# Control of the band gap of Ge3SnTeSe3 (Pm) by shear strain between [100] and [010]

At which shear strain between [100] and [010] does the band gap of Ge3SnTeSe3 (Pm) reach 0.65 eV, within 0.01 eV? We answer this with HSE06@PBE calculations in GPAW 26.7.0. The calculations use structures previously relaxed with rev-vdW-DF2. Calculations are available only at 0, +1.8, +3.6 and +5.4 %.

A first calculation at 0 % yields 0.67 eV. An end setting was tried first, and its result exceeded the target. Settings on one side are left, so +3.6 % is run next, yielding 0.62 eV.

Linear estimation puts the target at about +1.4 %. The nearest setting available is +1.8 %, giving 0.65 eV. This meets the target of 0.65 eV within tolerance, ending the search after three runs.